This section searches 12 crystals of three elements for a maximum zone-centre phonon frequency without LO shift of 662.82 cm⁻¹ within 20.00 cm⁻¹. Each candidate is calculated in turn with LDA in SIESTA.

Previous calculations already determine the mean nearest-neighbour distance for every candidate, which the table summarises.

| candidate | structure | mean nearest-neighbour distance (Å) |
|---|---|---|
| SnPb2S3 | Immm | 2.8876 |
| CoNiO2 | R-3m | 1.8085 |
| CsRe2P2 | I4/mmm | 2.6274 |
| Sc2CuAg | P4mm | 2.7324 |
| SrSiO3 | cubic perovskite | 1.9638 |
| GeSb2O6 | P-31m | 2.0613 |
| Zr2SeS3 | P3m1 | 2.5581 |
| In3BiO6 | R3 | 2.1541 |
| SnSO | P2_13 | 2.3009 |
| In2AsP | R3m | 2.5599 |
| WMoN2 | P6_3/mmc | 2.1514 |
| CaPbSe2 | R-3m | 2.9517 |

For crystals of three elements, earlier results link a larger mean nearest-neighbour distance to a mostly lower maximum zone-centre phonon frequency without LO shift, and the search relies on this link.

We calculate WMoN2 first and obtain 600.38 cm⁻¹. This is too low, so we turn to a crystal with a smaller mean nearest-neighbour distance: SrSiO3, with 1.9638 Å, which gives 654.92 cm⁻¹. This crystal is the one the search looks for, so it ends here.